## Search among crystals of space group R3 for a target minimum direct gap

For 10 crystals of space group R3, the question is which one has a minimum direct gap of 3.14 eV within 0.09 eV. Runs use revTPSS with VASP 6.6.1, one crystal at a time.

Earlier calculations provide the volume per atom for all candidates, as shown here.

| candidate | volume per atom (Å³) |
|---|---|
| Li2HfTeO6 | 10.64 |
| Li2TiTeO6 | 9.98 |
| LuAlGa2O6 | 10.21 |
| GaIn3S6 | 21.31 |
| ScAlGa2O6 | 10.06 |
| Al3Ga3WO12 | 9.64 |
| MgZn2O3 | 11.97 |
| YGaIn2O6 | 12.45 |
| Ga3In3WO12 | 11.50 |
| Li2ZrTeO6 | 10.80 |

Within crystals of space group R3, earlier data link a larger volume per atom with a smaller minimum direct gap in most cases. This guides the choice, and the rule is not applied beyond crystals of space group R3.

Starting with Ga3In3WO12, the calculated minimum direct gap is 2.29 eV. Below target, so a smaller volume per atom is needed. Al3Ga3WO12, at 9.64 Å³, gives 3.09 eV. This matches the target of 3.14 eV within the tolerance, so the crystal is the one looked for.